The aim is to find which of 13 crystals that contain sulfur has a band gap of 2.358 eV, within 0.100 eV. The band gap is calculated with G0W0@PBEsol in VASP, one candidate at a time. The calculations use structures relaxed with r2SCAN.

The table lists the known mean atomic mass of every candidate.

```
candidate          mean atomic mass (u)
InTlS2 (I4/mcm)                    95.8
MgS (rock salt)                    28.2
Zn4Se3S (P3m1)                     66.3
BeCu2SiSeS3 (Cm)                   42.4
Cd4SeS3 (P3m1)                     78.1
Cs2AlGaS4 (C2)                     61.3
ZrS2 (P4_2/nmc)                    51.8
Be2InCuS4 (I-42m)                  40.6
PtSnS4 (P-4m2)                     73.7
ZrSnS4 (P-4m2)                     56.4
CaCu2SiSeS3 (Cm)                   46.3
TiSnS4 (P-4m2)                     49.1
Be2GaCuS4 (I-42m)                  34.9
```

Earlier results for crystals that contain sulfur show that those with a higher mean atomic mass mostly have a smaller band gap, which guides the choice.

The first candidate is InTlS2, with a band gap of 1.632 eV.

To raise the result, Cd4SeS3 is chosen for its lower mean atomic mass of 78.1 u. It gives 1.407 eV.

The result for Cd4SeS3 moved away from the target, against the rule of thumb, so the mean atomic mass does not decide alone. The search continues. Since the value falls short of the target, Cs2AlGaS4 follows, with a lower mean atomic mass (61.3 u) and a result of 4.963 eV.

A straight line through the last two results puts the target at a mean atomic mass of about 73.6 u. Of those left, PtSnS4 comes nearest (73.7 u) and gives 2.116 eV.

By a straight line through the two latest results, the target lies near a mean atomic mass of 72.6 u. Zn4Se3S, at 66.3 u, is nearest and gives 2.311 eV.

The result is within tolerance, and the search ends with this crystal after five runs.